The aim is to determine the pressure for which Al2CoCu (P4/mmm) attains a maximum atomic spin moment of 0.466 μB, within a tolerance of 0.004 μB. The calculations are carried out in SIESTA with PBE. Calculations are available only at the following settings: 0, 2, 4 and 8 GPa.

The search begins at 0 GPa, where the result is 0.478 μB. At the extreme setting used first, the value was too high. This leaves only the settings on one side to be tried. The run at 2 GPa gives 0.458 μB. The search ends without a setting that satisfies the tolerance. The results for 0 GPa and 2 GPa, which are adjacent among the available settings, bracket the target of 0.466 μB, yet both fall outside the tolerance. The nearest result is 0.458 μB, at 2 GPa. A straight line between the two points meets the target at approximately 1.2 GPa.